### Selection from crystals of the CsCl type by product of resistivity and mean free path

This search looked among 9 crystals of the CsCl type for one with a product of resistivity and mean free path of 6.339 ×10⁻¹⁶ Ω m², within 0.500 ×10⁻¹⁶ Ω m², calculating one candidate after another with PBEsol in VASP. Earlier calculations had already given the volume per atom of every candidate. These values are listed below.

| candidate | volume per atom (Å³) |
|---|---|
| LuAu | 20.877 |
| TiMo | 15.261 |
| KBa | 65.079 |
| FeW | 13.188 |
| MgPd | 15.560 |
| CaPd | 20.908 |
| CrFe | 10.818 |
| InGe | 21.814 |
| BePd | 10.963 |

The candidates were ordered using earlier results for crystals of the CsCl type: in those, a larger volume per atom mostly meant a larger product of resistivity and mean free path.

1. For LuAu, the first candidate, the product of resistivity and mean free path came out as 11.452 ×10⁻¹⁶ Ω m².
2. Being too high, the result pointed to a smaller volume per atom. CrFe (10.818 Å³) was calculated next and gave 4.901 ×10⁻¹⁶ Ω m².
3. A straight line through the last two results put the target at a volume per atom of about 13.026 Å³. Of the candidates left, FeW came nearest, at 13.188 Å³, and gave 6.436 ×10⁻¹⁶ Ω m².

The crystal sought had been found, after three runs.